Here I determine the biaxial strain in the (001) plane at which Zr2HfNbN4 (Cmmm) reaches a volume per atom of 11.349 Å³, within 0.020 Å³, by calculation with PET-OMAD-S in UPET. For the calculations, I am limited to 0, +0.75, +1.5 and +2.25 %.

I start at +0.75 %, which gives 11.466 Å³. The result is too high. I know that stretching a crystal usually gives it more volume, so the next setting is 0 %. It gives 11.361 Å³. This satisfies the tolerance, so no further run is needed.